Using MACE with MACE-MPA-0, we search for the pressure at which Si (diamond) has a mean nearest-neighbour distance of 2.3496 Å, to within 0.0020 Å. Runs can be done at 0, 1, 2 and 4 GPa, but not at any setting in between or beyond.

A first calculation at 0 GPa yields 2.3675 Å. The current result is too high. Given that pressure usually brings the atoms closer together, the setting 1 GPa is the sensible next step, and it yields 2.3585 Å. Drawing a straight line through the last two points puts the target near 2.0 GPa, so we run at 2 GPa, the closest setting available, and get 2.3500 Å. That meets the target of 2.3496 Å. The search is complete after three runs.